We search 11 crystals of space group P3m1 for a formation energy of -1.246 eV/atom within 0.060 eV/atom, running PBEsol in VASP 6.6.1 for one candidate after another.

Known values of the mean atomic mass for the candidates:

| candidate | mean atomic mass (u) |
|---|---|
| Hf3Ti3Si2C4 | 65 |
| Al2BSb2As | 64 |
| Al3CoAg | 50 |
| ScAlSb2 | 79 |
| Mg3TeSeS | 52 |
| Al7InN8 | 26 |
| CuAgRu | 91 |
| InAuO2 | 86 |
| Zr3Ta2 | 127 |
| Al3P2N | 26 |
| ZnSnPbS3 | 81 |

Previous results for crystals of space group P3m1 show mean atomic mass and formation energy rising together in most cases, with a higher mean atomic mass usually paired with a higher formation energy. This guides the selection.

Starting with ZnSnPbS3, we obtain a formation energy of -0.465 eV/atom.

The result is above the target. We move to a lower mean atomic mass and try Al3CoAg (50 u), which gives -0.305 eV/atom.

The result for Al3CoAg moved away from the target, against the rule of thumb, so the mean atomic mass is not all that counts. Since the value is too high, we choose Al7InN8, whose mean atomic mass is lower at 26 u. The result is -1.283 eV/atom.

It is the crystal that was looked for, found after three runs.